## Longitudinal speed of sound across crystals of space group P3m1 that contain phosphorus: progress toward a match

The question for this part of the work was which of 11 crystals of space group P3m1 that contain phosphorus reaches a longitudinal speed of sound of 3.870 km/s, within 0.090 km/s. We answered it with SevenNet-l3i5 calculations in SevenNet 0.13.0, one candidate after another.

Earlier calculations have already given the volume per atom for every candidate, and these values are collected in the following table.

```
candidate   volume per atom (Å³)
In3AsP2                   27.452
Al2Ga4P3N3                15.786
In3AsPN                   23.641
Ga6As5P                   23.225
Ga2InAs2P                 24.569
Al6As5P                   23.015
In6As5P                   29.125
Al3AsPN                   17.938
Ti2NbP2C                  13.784
Ga3AsPN                   18.568
GaBP2                     15.893
```

Within crystals of space group P3m1 that contain phosphorus, earlier results show the volume per atom and the longitudinal speed of sound moving in opposite directions for the most part, with a larger volume per atom mostly meaning a lower longitudinal speed of sound, and this informed the order of the search. For Al3AsPN, the first candidate, the longitudinal speed of sound turned out to be 6.165 km/s. The result was too high. We therefore chose a candidate with a larger volume per atom, In6As5P with 29.125 Å³, and obtained 3.929 km/s. With this result the sought crystal had been found, and no further candidates were examined.